Among 9 crystals that contain phosphorus, we want one with a Debye temperature of 388.62 K, accepting a deviation of up to 6.00 K. The candidates are run one by one with GFN1-xTB in tblite. Previous calculations supply the volume per atom of each candidate. They are summarised in the following table.

```
candidate          volume per atom (Å³)
Al3Ga2As4P (Imm2)                  22.3
B2PN (Pmn2_1)                       8.8
AlGa3In2P6 (C2)                    23.2
Al2Ga4As3P3 (Cm)                   22.6
Al8AsP7 (R3)                       19.8
Al2InP3 (I-4m2)                    23.1
AlGa3SbP3 (P3m1)                   23.4
Al2AsP (Pm)                        21.4
In6AsP5 (P3m1)                     26.9
```

A useful guide comes from earlier results for crystals that contain phosphorus: where the volume per atom is larger, the Debye temperature is mostly lower. The search begins with B2PN, with a Debye temperature of 1228.47 K. The target lies lower, so we went to a crystal with a larger volume per atom: Al2InP3, at 23.1 Å³, which gives 369.26 K. The last two results define a straight line that reaches the target at a volume per atom of about 22.8 Å³. Among those left, Al2Ga4As3P3 is closest (22.6 Å³), and its result is 339.82 K. Here the rule of thumb fails. Al2Ga4As3P3 moves away from the target, so more than the volume per atom matters. Since the value is too low, we picked Al2AsP, which has a smaller volume per atom of 21.4 Å³. The result is 391.91 K. Al2AsP gives 391.91 K, which meets the target, so the search is complete after four runs.